## Screening films with (0001) faces for a given ionisation energy

Using VASP 6.6.1 with HSEsol, we calculate the ionisation energy of 10 films with (0001) faces one by one until one comes to 6.162 eV, within 0.200 eV. Structures used here come from earlier relaxations with PBE.

For each candidate, the band gap is known from earlier calculations and is shown below.

| candidate | crystal structure | film | band gap (eV) |
|---|---|---|---|
| Ge(0001) | P6_3/mmc | 13.3 Å, H-capped | 0.71 |
| Cu6Ag2SeO3(0001) | – | 12 Å, Se at the surface | 2.14 |
| MgZnSn2O6(0001) | – | 10 Å, Zn at the surface | 4.07 |
| MgCdSn2O6(0001) | – | 10 Å, Cd at the surface | 3.56 |
| Si3N4(0001) | P6_3/m | 4.4 Å | 2.43 |
| TlMo3Te3(0001) | P6_3/m | 9.2 Å | 0.48 |
| SiO2(0001) | P3_121 | 9.2 Å | 5.31 |
| Al2O3(0001) | R-3c | 4.4 Å | 4.90 |
| CaMgSn2O6(0001) | – | 10 Å, Ca at the surface | 3.82 |
| GeO2(0001) | P3_121 | 11.6 Å | 5.11 |

In earlier results for films with (0001) faces, the band gap and the ionisation energy mostly rose together, with a larger band gap matching a higher ionisation energy. This informs which candidate comes next.

The first result, for Al2O3(0001), is 6.808 eV. This is too high, so the next candidate has a smaller band gap: MgZnSn2O6(0001), with 4.07 eV. It gives 8.166 eV. With MgZnSn2O6(0001), the result moved away from the target despite its band gap. The band gap is therefore not all that counts, and we continue. Since the value is above the target, we turn to Cu6Ag2SeO3(0001), with a smaller band gap of 2.14 eV. It returns 6.031 eV. The result is close enough to 6.162 eV, and this crystal completes the search.